### A target minimum direct gap among crystals of space group R3m that contain selenium

Which of 8 crystals of space group R3m that contain selenium has a minimum direct gap of 0.6 eV, within 0.1 eV, is determined by calculating the minimum direct gap for one candidate at a time with r2SCAN in VASP. Structural relaxation had been carried out separately, with PBE+D3(BJ), prior to these calculations.

For every candidate, the mean atomic mass is available in advance, as listed here.

| candidate | mean atomic mass (u) |
|---|---|
| In2Sb2Te3Se3 | 109.29 |
| SbAsSe3 | 86.72 |
| Ga4Se3S | 68.48 |
| BiSbTe2Se | 132.98 |
| GaSe | 74.35 |
| MoSe2 | 84.63 |
| ScSbSe3 | 80.73 |
| Sc2Sb2Te3Se3 | 95.31 |

For crystals of space group R3m that contain selenium, earlier results indicate that the minimum direct gap is mostly smaller where the mean atomic mass is higher. Candidates are chosen accordingly. The minimum direct gap of MoSe2, taken first, comes out as 1.6 eV. With the result too high, BiSbTe2Se is calculated next, as its mean atomic mass of 132.98 u is higher. The value obtained is 0.2 eV. With the result too low, In2Sb2Te3Se3 is calculated next, as its mean atomic mass of 109.29 u is lower. The value obtained is 0.3 eV. As the last value lies below the target, Sc2Sb2Te3Se3, with a lower mean atomic mass of 95.31 u, follows. It yields 0.6 eV. The target of 0.6 eV is met, so this is the crystal that was looked for.